12 sheets that contain tellurium are candidates. Goal: band gap 1.9 eV within 0.1 eV. The band gap of each is computed in turn with r2SCAN+D3(BJ) in the unnamed code.

For each candidate, the mean nearest-neighbour distance is already available from earlier calculations. Values are listed below.

```
candidate             form  mean nearest-neighbour distance (Å)
GaTeCl        single layer                               2.3251
HfTe2I2       single layer                               2.8379
In2Bi2Sb2Te9  single layer                               2.9736
Sn3TeSe8          2 layers                               2.7235
Bi4Sb2Te9         2 layers                               3.0517
AlGaTe2       single layer                               2.5719
WMoTe4            4 layers                               2.7189
ScSbTeSe2     single layer                               2.8056
Al2GaTe3          2 layers                               2.5743
Bi2Sb4Te9         2 layers                               3.0349
ScBiTeSe2     single layer                               2.8350
GaBiTe3       single layer                               2.9138
```

Earlier results for sheets that contain tellurium show that those with a larger mean nearest-neighbour distance mostly have a smaller band gap. This guides the choice of candidates.

Bi4Sb2Te9 is calculated first: 0.8 eV.

The value is too low. Sn3TeSe8, with a smaller mean nearest-neighbour distance of 2.7235 Å, comes next and gives 0.3 eV.

The value for Sn3TeSe8 departs from the target, against expectation from mean nearest-neighbour distance. Other factors matter. The search continues. Since we're below the target, we try GaTeCl, with its smaller mean nearest-neighbour distance of 2.3251 Å. It gives 2.7 eV.

Above target. Al2GaTe3, whose mean nearest-neighbour distance is larger at 2.5743 Å, gives 1.9 eV.

This crystal is the one sought. Search complete.